The task is to find the biaxial strain in the (001) plane at which HfTa2Nb2C5 (Cm) has a volume per atom of 11.09 Å³, to within 0.02 Å³. The calculations use PET-OMAD-S in UPET. The data set covers the settings -0.8, 0, +0.8 and +1.6 % and no others.

The search starts at +1.6 %, and the value there is 11.43 Å³.

The value so far is too high. Since stretching a crystal usually gives it more volume, the next setting to try is 0 %, which gives 11.20 Å³.

The last two results, joined by a straight line, reach the target at about -0.77 %. Taking the nearest available setting, -0.8 %, gives 11.08 Å³.

Since this lies within the tolerance, the search is finished.